### Setting the minimum direct gap of HfTi3O8 (Cm) through the biaxial strain in the (001) plane

This section describes how I searched for the biaxial strain in the (001) plane at which the minimum direct gap of HfTi3O8 (Cm) equals 2.536 eV within 0.004 eV, with calculations at the PBEsol level in VASP. Only -2, -1, 0, +1 and +2 % can be used as settings.

The first run, at 0 %, gives 2.570 eV. The first result exceeds the target. To find out which way to go, I made a second run at +2 % and obtained 2.537 eV. That is close enough to the target of 2.536 eV, and no further runs were needed.